This entry searches for the biaxial strain in the (10-10) plane at which the minimum direct gap of GaCuO2 (R-3m) is 3.157 eV, allowing 0.010 eV. G0W0@PBEsol calculations in VASP supply the values. These calculations start from structures relaxed earlier with HSE06. Runs are possible only at the following settings: -0.5, 0, +0.5 and +1 %.

The run at +1 % comes out at 2.954 eV. Only one direction is open now. The first run used the setting at the edge of the range and fell short, so the next run uses 0 %. Its result is 3.101 eV. The straight line through the two latest points crosses the target at roughly -0.38 %. At -0.5 %, the nearest setting, the value is 3.159 eV. This meets the target of 3.157 eV within the tolerance, which ends the search.